The aim is a lattice parameter c of 4.4842 Å for BeO (wurtzite), within 0.0070 Å, and the share of O replaced by P needed for it is determined by calculation (r2SCAN, VASP). Runs are possible at 0, 2.78, 4.17 and 6.25 % and at no other settings.

A first run was made at 4.17 %, giving 4.4603 Å. This value is too low, and from a single run the direction of the correction cannot be told, so a second run was made at 0 %. It gave 4.3760 Å. A straight line through the last two runs reaches the target at about 5.4 %. The nearest available setting, 6.25 %, was run next and gave 4.4978 Å. With 6.25 %, the closest result of 4.4978 Å is obtained, but it is not within the tolerance. The target of 4.4842 Å is enclosed by the results for the neighbouring settings 4.17 % and 6.25 %. If a straight line is drawn between these two results, the target is reached at about 5.5 %.